**Determination of the pressure at which AlBN2 (P-3m1) reaches a target lattice parameter c**

Objective: find the pressure at which the lattice parameter c of AlBN2 (P-3m1) reaches 12.4410 Å within 0.0600 Å. Each run is a PBE+D3(BJ) calculation in GPAW. Runs are available only at the following settings: 1.5, 3, 4.5 and 6 GPa.

Run 1, at 4.5 GPa: 12.3029 Å.

The current result is too low. It is known that pressure usually shortens the lattice parameters. Accordingly, 1.5 GPa is chosen next. Result: 13.0116 Å.

Bracket: 1.5 GPa to 4.5 GPa. Next setting: 3 GPa. Result: 12.6122 Å.

Result of the search: no suitable setting. The target value 12.4410 Å lies between the results for the neighbouring settings 3 GPa and 4.5 GPa. Of these, 4.5 GPa is closer, at 12.3029 Å. Interpolating linearly between them places the target near 3.8 GPa.

Each run described above appears below, ordered by time of execution.

```
pressure (GPa)    c (Å)
4.5             12.3029
1.5             13.0116
3               12.6122
```